Sn (diamond): locating a target volume per atom as a function of pressure

The pressure required for the volume per atom of Sn (diamond) to reach 36.515 Å³, within a tolerance of 0.090 Å³, is located by a series of PBE runs in GPAW. The accessible settings were limited to 0, 0.5, 1 and 2 GPa, and no intermediate values were considered.

The first run, at 2 GPa, gives 34.776 Å³. The value obtained so far was too low. Since pressure lowers the volume per atom, the search was moved to 0.5 GPa, where 36.036 Å³ was obtained. A linear estimate from the last two runs places the target near -0.07 GPa, so the closest available setting, 0 GPa, is used next and yields 36.521 Å³. The result falls within the tolerance, and the search was terminated at this point.